### Setting the volume per atom of TiNbPb2O6 (P4/mmm) by pressure

The aim is the pressure at which the volume per atom of TiNbPb2O6 (P4/mmm) comes to 12.5 Å³, within 0.1 Å³. The runs use SevenNet-0 in SevenNet. No setting other than 0, 5, 10, 15 and 20 GPa can be run.

A first calculation at 0 GPa returns 13.2 Å³. The current value is too high, and pressure lowers the volume per atom. This points to 10 GPa as the next setting. It gives 12.5 Å³. The value falls within the tolerance, and no further runs are needed.